Tuning the pressure to reach a chosen band gap in RbLiTa2O6 (R32)

Here is the question. At which pressure does the band gap of RbLiTa2O6 (R32) reach 2.63 eV, within 0.01 eV? We answer it with PBE calculations in GPAW. The atoms were not relaxed in these runs. That step had been done before, with PBEsol. The catch is that runs exist for 0, 5, 10 and 20 GPa and for nothing in between.

First try: 0 GPa. That gives 2.39 eV. At the extreme setting used first, the computed value is too low. The remaining settings lie on a single side, and 10 GPa is taken next. It gives 2.57 eV. We moved toward the target but stopped short. The next run is at 20 GPa, further on. That gives 2.63 eV. This meets the target 2.63 eV within the tolerance. No more runs are needed.